I used r2SCAN+D3(BJ) in VASP 6.6.1 to find which of 12 crystals that contain tellurium reaches a minimum direct gap of 3.28 eV. The tolerance was 0.07 eV, and each run covered one candidate.

Each candidate's mean nearest-neighbour distance is known from earlier calculations, as follows:

| candidate | structure | mean nearest-neighbour distance (Å) |
|---|---|---|
| TeCl4 | I4_1/amd | 2.453 |
| TeI | C2/m | 2.899 |
| ScSiTe3 | P-31m | 2.556 |
| Mg4Te3Se | Pmm2 | 2.675 |
| GaInTe3 | Cmc2_1 | 2.676 |
| Bi2Te2O | P4/nmm | 2.717 |
| Al8Te3Se3S2 | Pm | 2.460 |
| Mo4Te3SeS4 | Pm | 2.484 |
| MoTeSe | P-3m1 | 2.598 |
| ZrHf2Te2S4 | C2/m | 2.606 |
| Ga3InTe4 | P3m1 | 2.614 |
| Hf2TeSeS2 | Pm | 2.610 |

I went by a trend seen in earlier results for crystals that contain tellurium. Those with a larger mean nearest-neighbour distance mostly have a smaller minimum direct gap. The first candidate is Ga3InTe4. Its minimum direct gap comes out as 0.85 eV. Too low, so I picked TeCl4, whose mean nearest-neighbour distance is smaller at 2.453 Å. Its result is 3.27 eV. That settles it, after two runs in total.